Which biaxial strain in the (100) plane brings the density of CuInS2 (I-42d) to 4.85 g/cm³, give or take 0.01 g/cm³? The calculations below, done with r2SCAN in the unnamed plane-wave code, settle it. Runs were only possible at -3, -2, -1 and 0 %, so the answer is limited to those points.

First try: 0 %, which gives 4.75 g/cm³. Here the physics helps: stretching a crystal usually lowers its density. With the current value too low, the search moves to −2 %, giving 4.81 g/cm³. Drawing a straight line through the last two points puts the target near −3.3 %. At −3 %, the closest setting available, the result is 4.85 g/cm³. That matches 4.85 g/cm³ within tolerance, so the search is done.